### Selecting among crystals that contain sulfur by their band gap

The question addressed here is which of 10 crystals that contain sulfur reaches a band gap of 0.881 eV, allowing a deviation of 0.030 eV. Candidates were calculated singly with G0W0@PBE in VASP 6.6.1. The geometries were taken from an earlier relaxation performed with rev-vdW-DF2. Each candidate is listed below together with its known mean atomic mass.

```
candidate           mean atomic mass (u)
Ga2SeS (P-6m2)                      62.6
WMo3Te5S3 (Pm)                     100.5
Sn2SeS (P2_1/m)                     87.1
ScGe2SbS5 (P3m1)                    52.5
Sn4SbAs3Te8S2 (Cm)                 105.9
WMoTe2S2 (P3m1)                     99.9
Ge2SeS (Pmc2_1)                     64.1
InGe2BiS5 (P3m1)                    69.9
Ge4Se3S (Pmm2)                      69.9
Pb2SeS (P4mm)                      131.4
```

The selection is guided by earlier results for crystals that contain sulfur: in these, a higher mean atomic mass mostly goes with a smaller band gap.

1. For Sn4SbAs3Te8S2, the first candidate, the calculated band gap is 0.210 eV.
2. The value lies below the target. InGe2BiS5, whose mean atomic mass is lower at 69.9 u, is therefore calculated next and gives 0.960 eV.
3. The value lies above the target. Sn2SeS, whose mean atomic mass is higher at 87.1 u, is therefore calculated next and gives 0.862 eV.

This crystal meets the target within the tolerance and is the one sought.